The mean nearest-neighbour distance of Cu2IN (I-4m2) should come to 1.9726 Å, within 0.0030 Å. I searched for the pressure that does this, using PET-OMAD-S in UPET. Keep in mind that the settings are limited to 0, 2, 4, 6 and 8 GPa.

I began with a run at 0 GPa. It came out at 2.0284 Å.

The value is too high. From physics, pressure usually brings the atoms closer together. So the next run uses 2 GPa. The result is 2.0118 Å.

Drawing a straight line through the last two points gives about 6.7 GPa. The closest I could run was 6 GPa, which gave 1.9840 Å.

A linear estimate from the last two runs puts the target near 7.6 GPa. I used 8 GPa, the closest setting available. The result was 1.9723 Å.

This lies within the tolerance of the target. The search took four runs.